The question was which strain along [0001] under uniaxial stress gave Li (hcp) a c-axis Drude plasma energy of 6.52 eV, within 0.02 eV. It was answered with calculations using PBEsol in the unnamed plane-wave code. Calculations could be carried out only at -3, -1.5, 0, +1.5 and +3 %.

The first run, at +1.5 %, gave 6.43 eV. The result was too low. With only one point, the direction was unknown, so -1.5 % was tried next, and it gave 6.64 eV. A straight line through the last two runs reached the target at about +0.2 %. The nearest setting available was 0 %, which gave 6.52 eV. The result lay close enough to the target of 6.52 eV, so the search stopped here.